Using WC in GPAW, we look for a crystal with a Fermi velocity of 3.23 ×10⁵ m/s, within 0.20 ×10⁵ m/s, among 9 crystals of three elements. The candidates are calculated one by one. For the geometry, we used structures that had already been relaxed with PBE.

Each candidate comes with a known mean atomic mass, shown in this table.

| candidate | structure | mean atomic mass (u) |
|---|---|---|
| Fe2PdPt | P4/mmm | 103.3 |
| Hg2SeS | R-3m | 128.1 |
| VMoN2 | P-6m2 | 43.7 |
| FePdRh2 | P4mm | 92.0 |
| ZrHfN2 | P4/mmm | 74.4 |
| InAlSb2 | R-3m | 96.3 |
| LiTiS2 | R-3m | 29.7 |
| CoNiB2 | Amm2 | 34.8 |
| Al2CoRh | P4/mmm | 54.0 |

Earlier results tell us something useful here: among crystals of three elements, the Fermi velocity is mostly higher when the mean atomic mass is higher. The choice of candidates follows this trend.

The first candidate is InAlSb2, and its Fermi velocity comes out as 7.56 ×10⁵ m/s. Too high. Next is LiTiS2, whose mean atomic mass is lower, at 29.7 u. Its result is 3.21 ×10⁵ m/s. This lies within the tolerance of the target, so we have found our crystal.